Using PBEsol in VASP 6.6.1, we search for the biaxial strain in the (110) plane at which the in-plane stress of C (Ia-3) equals 12.3 GPa within 3.0 GPa. Only the settings -2.4, -1.2, +1.2 and +2.4 % are available for runs.

Starting at +2.4 % gives 24.9 GPa. So far the result is too high, and more stretching needs more tensile stress. The search therefore moves to −1.2 %, giving −14.8 GPa. The last two runs, joined by a straight line, point to about +1.3 %. The nearest setting available is +1.2 %, which gives 13.2 GPa. That lies within tolerance of the target of 12.3 GPa. The search ends after three runs.